Search for the biaxial strain in the (0001) plane that brings the maximum zone-centre phonon frequency without LO shift of WMoSe2S2 (P-6m2) to 458 cm⁻¹, within 1 cm⁻¹. The values are calculated with PET-OMAD-S+D3(BJ) in UPET. Runs can be made only at -1, -0.5, 0 and +0.5 %. Settings in between cannot be run.

At -0.5 %, the first run gives 456 cm⁻¹. Too low. A single run cannot tell which way to go. The next run is at 0 %: 452 cm⁻¹. The last step went the wrong way. The next run is at -1 %, on the other side. It gives 459 cm⁻¹. The target was 458 cm⁻¹. This result is within the tolerance, so the search ends.